We looked for the share of I replaced by Te at which ZrPI (sheet) has a film height of 3.325 Å, to within 0.003 Å, using PBEsol in the unnamed plane-wave code. Calculations could be set up at 0, 6.25, 11.11 and 25 % and at no other settings.

We started at 25 %, which gave 3.336 Å. After the first run at the end of the range gave too high a value, the only settings left were on one side of it. We ran 11.11 % next. The result was 3.331 Å.

The direction was right, but the step fell short. We went further, to 6.25 %, and got 3.324 Å. That result met the target of 3.325 Å, and no further runs were made. Interpolating between the runs put the exact value of 3.325 Å at about 6.94 %.

All runs described above are listed below in the order in which they were made.

| share replaced (%) | height (Å) |
|---|---|
| 25 | 3.336 |
| 11.11 | 3.331 |
| 6.25 | 3.324 |